Crystals that contain nickel: selection by degree of spin polarisation near the Fermi level

This section searches 9 crystals that contain nickel for a crystal with a degree of spin polarisation near the Fermi level of 21.88 %, allowing a deviation of 2.00 %. Calculations with rSCAN in VASP are carried out for one candidate after another. Structural relaxation was done separately, with r2SCAN, before the properties were calculated. The following table gives the known mean atomic mass of every candidate.

```
candidate    structure  mean atomic mass (u)
Fe5Ni2Pd2Pt       P4mm                 80.45
Fe2Ni        CdI2 type                 56.79
FeNi2Ir3Si3       P3m1                 92.68
CoNi2Ir3Si3       P3m1                 93.03
Ni7Sb            Fm-3m                 66.58
NiBiO3             R3m                 63.13
MnFeNiPt          P4mm                 91.14
CoNi         NiAs type                 58.81
Fe5Co2Ni2Pt       P4mm                 70.96
```

Earlier results for crystals that contain nickel show that those with a higher mean atomic mass mostly have a lower degree of spin polarisation near the Fermi level. This guides the choice of candidates. The first candidate is Ni7Sb, whose degree of spin polarisation near the Fermi level comes out as 65.17 %. This is too high, so the next candidate should have a higher mean atomic mass: MnFeNiPt, with 91.14 u. It gives 64.75 %. The result lies above the target, so the search turns to CoNi2Ir3Si3, whose mean atomic mass of 93.03 u is higher. Its calculated value is 21.25 %. That result is within the tolerance, so this is the crystal that was sought.